Among 10 crystals of space group P-3m1, I searched for one whose band gap is 1.966 eV to within 0.100 eV. Each candidate was calculated separately with HSE06 in the unnamed code. Before these calculations, I relaxed all structures with PBE.

The table below lists the mean atomic mass of each candidate, which was already known.

```
candidate	mean atomic mass (u)
Cs2LiPb3I9	136
BaSr2Ti3O9	40
Mg2PbSe2S	74
Cs2NaPb3I9	137
LaScAl2O6	33
BaSr2Pb3O9	72
BaSr2Zr3O9	49
Cs2CoNiCl6	60
V2Ag4O7	50
BaSr2Hf3O9	66
```

To choose among the candidates, I rely on earlier results for crystals of space group P-3m1, which show that those with a higher mean atomic mass mostly have a smaller band gap.

Starting candidate: BaSr2Zr3O9, result 4.753 eV. The result is above the target. Next came Cs2NaPb3I9, with a higher mean atomic mass of 137 u, which gave 2.011 eV. This is the crystal the search was meant to find, and no further candidates need checking.